The target is a band gap of 3.020 eV ± 0.007 eV for AlCu2BS4 (I-4). The biaxial strain in the (001) plane is varied and each setting is evaluated with HSE06 in the unnamed plane-wave code. Calculations are available only at the following settings: -0.8, 0, +0.8 and +1.6 %.

At +1.6 %, the initial calculation yields 2.941 eV. An extreme setting was tried first. Its result was too low, which leaves only the settings on one side of it. Of these, 0 % is run next and gives 3.023 eV. With this result inside the tolerance, the search concludes after two runs.